Our question concerns TiH2 (I4/mmm): what pressure brings its mean nearest-neighbour distance to 1.8714 Å, give or take 0.0020 Å? To find out, we run PBEsol calculations in VASP. Keep in mind that runs are available only at 0, 3, 6, 9 and 12 GPa, so the answer has to be one of these values.

Our first run is at 0 GPa, and it comes out at 1.8955 Å.

Our current result is too high, and we know that pressure usually brings the atoms closer together. This tells us which side of the range to search, and the next run, with 6 GPa, gives 1.8726 Å.

This lies within the tolerance of the target, so the search ends here.